The question in this section is which of 10 chlorine-doped crystals that contain sulfur has a substitution energy of 0.362 eV, to within 0.070 eV. The substitution energy was calculated one candidate at a time with rVV10 in the unnamed plane-wave code.

Earlier calculations give the distance to the site's neighbours for every candidate, as shown in the following table.

```
candidate,crystal structure,defect,mean distance to neighbours (Å)
W3MoS8,P-6m2,"Cl-doped, cell of 36 atoms",2.56
Sn2SeS,Pmn2_1,"Cl-doped, cell of 32 atoms",2.96
Cd2SeS,P4/nmm,"Cl-doped, cell of 32 atoms",2.92
TiMoSe2S2,P3m1,"Cl-doped, cell of 24 atoms",2.54
TaS2,P6_3/mmc,"Cl-doped, cell of 24 atoms",2.62
Zr2Hf3Se7S3,P3m1,"Cl-doped, cell of 45 atoms",2.76
Pt2Sn3S10,C2/m,"Cl-doped, cell of 45 atoms",2.80
Mo4Te5S3,Cm,"Cl-doped, cell of 24 atoms",2.57
Hf2TeSeS2,P3m1,"Cl-doped, cell of 24 atoms",2.68
MoSeS,P-6m2,"Cl-doped, cell of 24 atoms",2.53
```

For chlorine-doped crystals that contain sulfur, earlier results suggest that a larger distance to the site's neighbours usually goes with a lower substitution energy. This trend helped to decide which candidate to try next. The search started with Cl-doped Hf2TeSeS2, giving a substitution energy of −1.421 eV. The result falls short of the target, so Cl-doped MoSeS was chosen for its smaller distance to the site's neighbours (2.53 Å). It gives 0.325 eV. This lies close enough to the target of 0.362 eV, so the search ended with this crystal after two runs.